I look for the pressure at which the Debye temperature of CdF2 (fluorite) comes to 307.78 K, within 2.00 K, using PET-OMAD-S in UPET. I can give results for 0, 2.5, 5 and 10 GPa only, since these are the settings at which runs are possible.

I start at 10 GPa, which gives 337.20 K.

At the extreme setting used first, the computed value is too high. The remaining settings lie on a single side, and 2.5 GPa is taken next. It gives 306.58 K. This is within the tolerance, so I stopped after two runs.